Among 8 crystals with the antifluorite structure, I wanted to find one with a lattice parameter a of 5.87 Å, allowing 0.07 Å. Rather than calculating all of them, I computed the lattice parameter a with PBE+D3(BJ) in VASP 6.6.1 for one candidate after another.

The following table shows the mean atomic mass for each candidate, known in advance.

| candidate | mean atomic mass (u) |
|---|---|
| Be2C | 10.01 |
| Al2Pt | 83.01 |
| K2Se | 52.39 |
| Li2O | 9.96 |
| Li2Se | 30.95 |
| Li2S | 15.31 |
| Mg2Si | 25.56 |
| Be2B | 9.61 |

For crystals with the antifluorite structure, previous results indicate that the lattice parameter a is mostly larger when the mean atomic mass is higher. This tells me which candidate to take next.

A first calculation, for K2Se, gives 7.62 Å. As the value is too high, I went on to Li2O, whose mean atomic mass of 9.96 u is lower. The calculation gives 4.53 Å. From the last two results, a linear estimate gives a mean atomic mass of about 28.36 u for the target. The candidate left with the closest mean atomic mass is Li2Se (30.95 u), and it gives 5.85 Å. With this, I have found the crystal sought. The search took three runs.